The following question is considered: at which share of Si replaced by C is an estimated Vickers hardness of 9.13 GPa obtained for Si3Ge5 (P-43m), within 0.30 GPa? It is answered by calculations with PBE in GPAW. The settings open to calculation are restricted to 0, 33.3, 66.7 and 100 %.

A value of 8.37 GPa results from the first run, at 33.3 %.
Because the value is too low and the direction of the required change is not yet known, a second calculation is performed at 0 %. The result is 8.00 GPa.
Since the last step led away from the target, the direction is reversed and the run is made at 66.7 %. The result is 10.11 GPa.
Between 33.3 % and 66.7 %, which are adjacent among the available settings, the result passes through the target of 9.13 GPa. Neither setting, however, gives a value within the tolerance. The nearest value, 8.37 GPa, is found at 33.3 %, and a straight line between the two results meets the target at about 48 %.

For reference, the runs are summarised below in the sequence in which they were made.

```
share replaced (%)  estimated Vickers hardness (GPa)
33.3                                            8.37
0                                               8.00
66.7                                           10.11
```